The aim here is to find the pressure for which ZnSiN2 (P3m1) has a volume per atom of 10.359 Å³, to within 0.030 Å³. Calculations were carried out with MACE 0.3.16 at the MACE-MPA-0 level. Runs are available at 0, 3, 6 and 9 GPa and at no other settings.

A calculation at 0 GPa gives a value of 10.858 Å³. The current value is too high. As pressure lowers the volume per atom, the appropriate next setting is 6 GPa, and this yields 10.498 Å³. A straight line through the last two runs reaches the target at about 8.3 GPa. The nearest available setting is 9 GPa, which gives 10.341 Å³. With the target of 10.359 Å³ now matched within the tolerance, the search ends after three runs.